The task is to find, among 11 crystals that contain zinc, one with an effective hole mass of 0.742 mₑ, within 0.040 mₑ. Candidates are calculated one after another with PBE in VASP.

The band gap of each candidate is known from earlier calculations and is listed in the table below.

| candidate | structure | band gap (eV) |
|---|---|---|
| Ca2ZnCdO4 | Pm | 1.5 |
| ZnO | P6_3mc | 0.6 |
| MgZnSe2 | Cmmm | 1.8 |
| Zn3CdTeSe2S | Cmm2 | 0.8 |
| Mg2ZnPbTe4 | R3m | 1.2 |
| CaZn3O4 | Pm | 1.3 |
| CaZnO2 | P-6m2 | 0.7 |
| ZnHgSiSe4 | I-4 | 1.2 |
| Zn4TeSe2S | Aem2 | 1.1 |
| Zn3Cd4Se7 | Imm2 | 0.6 |
| Zn2BeCdTe2Se2 | Cmm2 | 1.1 |

Earlier results for crystals that contain zinc show that those with a larger band gap mostly have a larger effective hole mass, and we use this to guide the choice.

Zn2BeCdTe2Se2 is the first candidate. Its result is 0.258 mₑ. The result is too low. Going to a larger band gap leads us to Ca2ZnCdO4 (band gap 1.5 eV), with a result of 1.352 mₑ. A linear estimate from the last two results places the target near a band gap of 1.3 eV. The nearest remaining candidate is CaZn3O4 (1.3 eV), which yields 0.752 mₑ. That is within the tolerance, so the search ends with this crystal.